Searching crystals that contain hafnium for a target mean nearest-neighbour distance

Here the question is which of 16 crystals that contain hafnium gives a mean nearest-neighbour distance of 2.2581 Å. A deviation of 0.0300 Å is allowed. The mean nearest-neighbour distance is calculated candidate by candidate, using PBE in VASP 6.6.1. Each candidate comes with a known mean atomic mass. The values are listed here.

| candidate | structure | mean atomic mass (u) |
|---|---|---|
| Hf6C5 | C2/m | 102.82 |
| ZrHfN2 | Pmma | 74.43 |
| Hf2GeO6 | C2 | 58.40 |
| ZrHfSe4 | I-4m2 | 97.60 |
| HfSi2Ge2C | Cm | 65.32 |
| HfV2MoO8 | Cmmm | 42.03 |
| Hf3WO8 | Cmmm | 70.61 |
| Zr2HfSiO8 | I-4 | 43.08 |
| HfMo2SnO8 | P-4m2 | 51.42 |
| Hf2Ti3Mo3N8 | Pm | 56.28 |
| HfMoPb3O7 | I4mm | 84.00 |
| HfSi2GeS8 | P3m1 | 46.98 |
| HfTiO4 | Cmmm | 48.39 |
| HfN | zinc blende | 96.25 |
| HfAl4C4 | P-3m1 | 37.16 |
| Hf2NbSe6 | Immm | 102.63 |

Earlier results for crystals that contain hafnium show a trend. Those with a higher mean atomic mass mostly have a larger mean nearest-neighbour distance. This guides the choice.

1. Start with HfTiO4. The calculation gives 2.0024 Å.
2. The result is below the target. A crystal with a higher mean atomic mass is needed. ZrHfN2 has a mean atomic mass of 74.43 u, and it gives 2.2841 Å.

That is close enough to 2.2581 Å. So this crystal is the answer. It took two runs.